Among 11 point defects in crystals that contain gallium, a crystal with a change in volume per atom of −3.505 %, within 0.300 %, is sought. Each candidate is calculated in turn with GFN1-xTB using tblite.

For each candidate, the distance to the site's neighbours from previous calculations is given in the table below.

```
candidate,crystal structure,defect,mean distance to neighbours (Å)
GaAlAs2,P-4m2,"C-doped, cell of 32 atoms",2.082
Al2Ga5As7,R3m,"Zn-doped, cell of 42 atoms",2.547
Ga6BiAs5,Cm,"Zn-doped, cell of 36 atoms",2.591
Al3Ga5As8,P3m1,"Ge-doped, cell of 48 atoms",2.549
Al2Ga6As7P,P3m1,"Zn-doped, cell of 48 atoms",2.548
Al3Ga4As7,Cm,"Te-doped, cell of 28 atoms",2.658
Al2Ga3As5,R3m,"Te-doped, cell of 30 atoms",2.715
Ga2In3P5,I-4m2,10% Te,2.780
GaAlP2,P-4m2,"B-doped, cell of 24 atoms",2.135
Ga5As4P,R3m,"Hg-doped, cell of 30 atoms",2.684
Ga2AsP,R3m,25% S,2.502
```

As a guide, earlier data on point defects in crystals that contain gallium show that the change in volume per atom is mostly larger for those whose distance to the site's neighbours is larger. The search starts with Hg-doped Ga5As4P, which gives 1.378 %. The result is too high. The next candidate, C-doped GaAlAs2, has a smaller distance to the site's neighbours (2.082 Å) and gives −3.630 %. The search ends here, since this crystal meets the target within the tolerance.